Which of 16 crystals of space group P-4m2 has an effective electron mass of 0.25 mₑ, within 0.02 mₑ? We calculate the effective electron mass for one candidate at a time, with PBE in GPAW 26.7.0.

We already know the band gap of every candidate from earlier calculations. Here they are.

```
candidate      band gap (eV)
Zn2SeS                   1.5
Si3GeO8                  4.6
MgCdTe2                  1.4
Mg2TeS                   1.7
Cs2Sr2Br3Cl3             4.5
LiInTe2                  0.8
AlB3N4                   3.3
Cs2Ba2Br3Cl3             4.1
Ga2AsP                   0.8
Al2Ga2SbAs3              0.6
GaInP2                   0.7
Al4BiSb3                 0.8
Hf4Si2GeSnO16            3.5
Si5Ge6Sn                 0.3
Al2Ga4Sb3P3              0.3
MgZnO2                   1.9
```

The choice follows a trend from earlier results for crystals of space group P-4m2: a larger band gap mostly comes with a larger effective electron mass.

First we calculate AlB3N4. We get 0.48 mₑ.

Too high. Mg2TeS has a smaller band gap, 1.7 eV. Its result is 0.25 mₑ.

This crystal fits the target of 0.25 mₑ. We end the search here.